# Locating a target surface energy among films with (010) faces that contain antimony

One at a time, candidates from 8 films with (010) faces that contain antimony are calculated with PET-OMat-S in UPET until one shows a surface energy of 0.21 J/m², within 0.01 J/m². Previous calculations provide the mean nearest-neighbour distance for all candidates.

```
candidate,crystal structure,film,mean nearest-neighbour distance (Å)
Al5GaSb6(010),Cm,6.6 Å,2.69
Ga5Sb4As(010),Cm,4.3 Å,2.56
Bi2Sb2Te3Se3(010),Cm,6.3 Å,2.76
Al5SbAs2P2(010),Imm2,6.0 Å,2.44
InSbTe3(010),Cc,8.2 Å,2.80
Ga4SbAs2P(010),Cm,6.2 Å,2.45
BiSb3Te3Se3(010),Cm,6.3 Å,2.72
Ga2InSb2P(010),Imm2,4.3 Å,2.55
```

Previous results for films with (010) faces that contain antimony show mean nearest-neighbour distance and surface energy mostly moving in opposite directions, those with a larger mean nearest-neighbour distance having a lower surface energy. This guides the selection.

Ga4SbAs2P(010) is taken first, with a result of 0.54 J/m². Too high a result calls for a larger mean nearest-neighbour distance. The choice falls on BiSb3Te3Se3(010), whose mean nearest-neighbour distance is 2.72 Å, and it gives 0.35 J/m². To bring the value down, a crystal with a larger mean nearest-neighbour distance is needed. InSbTe3(010), with 2.80 Å, gives 0.10 J/m². A straight line through the last two results suggests a mean nearest-neighbour distance near 2.76 Å. Bi2Sb2Te3Se3(010), at 2.76 Å, is the nearest remaining candidate and yields 0.25 J/m². Across four runs, the search narrowed the mean nearest-neighbour distance of the wanted crystal to the interval from 2.76 Å to 2.80 Å, as the results and the guiding rule require. The candidate list holds no untried crystal in that interval, and the search ends without a result. The closest value obtained was that of Bi2Sb2Te3Se3(010), 0.25 J/m².